We ask at which pressure the mean nearest-neighbour distance of SnAs (rock salt) reaches 2.822 Å, within 0.003 Å. We answer this with PBEsol calculations in ABINIT 10.8.3. Calculations are available only at 0, 1.5, 3 and 4.5 GPa.

We begin with 0 GPa, which gives 2.858 Å.

The result to date is too high. The next step follows from the fact that pressure usually brings the atoms closer together. Setting 3 GPa gives 2.823 Å.

The target, 2.822 Å, is thus met within the tolerance. In total the search took two runs.